# Target distance to the site's neighbours of Nb4C3N (P-6m2) and the corresponding share of Nb replaced by W

Calculations with r2SCAN in VASP were used to find the share of Nb replaced by W at which Nb4C3N (P-6m2) attains a distance to the site's neighbours of 2.2258 Å, within 0.0010 Å. Calculations can be performed only at the following settings: 0, 8.33, 12.5 and 25 %.

At 0 %, the first calculation yielded 2.2686 Å. With the first run placed at the end of the range and its value found to be too high, the settings on one side were excluded. The calculation at 8.33 % followed and gave 2.2253 Å.

This lies within the tolerance, and the search was ended after two runs. Exactly 2.2258 Å would be obtained at about 8.23 %, according to interpolation between the runs.